Using the unnamed code and r2SCAN, the minimum direct gap of 13 crystals of space group Pmm2 is calculated candidate by candidate until one reaches 2.7 eV within 0.1 eV. The volume per atom of each candidate is known from earlier calculations and is listed in the table below.

| candidate | volume per atom (Å³) |
|---|---|
| Ga2In2AsP3 | 23.52 |
| Al5GaAs6 | 22.86 |
| AlIn5N6 | 14.62 |
| Cs2Cd2Br3Cl3 | 31.57 |
| ZrHf3O8 | 11.14 |
| W3SeO12 | 13.45 |
| Sr2ZrTiO6 | 13.27 |
| Zn3CdO4 | 12.77 |
| TaGaCd2As4 | 26.02 |
| Zr2SnPbO6 | 14.53 |
| KScZr2O6 | 14.16 |
| Ba2SrTi3O9 | 12.62 |
| AlGaIn2AsP3 | 23.54 |

For crystals of space group Pmm2, a larger volume per atom mostly goes with a smaller minimum direct gap, as earlier results show. We use this to choose.

1. To start, we take AlGaIn2AsP3, which gives 1.5 eV.
2. To bring the value up, the next candidate has a smaller volume per atom: AlIn5N6 (14.62 Å³). It returns 0.3 eV.
3. For AlIn5N6, the outcome runs against the tendency, so volume per atom does not account for everything. The search goes on. As the value falls short of the target, the next candidate should have a smaller volume per atom. This is ZrHf3O8, at 11.14 Å³, which gives 5.1 eV.
4. A straight line through the last two results puts the target at a volume per atom of about 12.88 Å³. Of the remaining candidates, Zn3CdO4 (12.77 Å³) comes nearest and gives 0.7 eV.
5. From a linear estimate, the target corresponds to a volume per atom near 12.03 Å³. The closest remaining crystal is Ba2SrTi3O9, at 12.62 Å³, and its result is 2.7 eV.

This is the crystal we were looking for, so the search ends.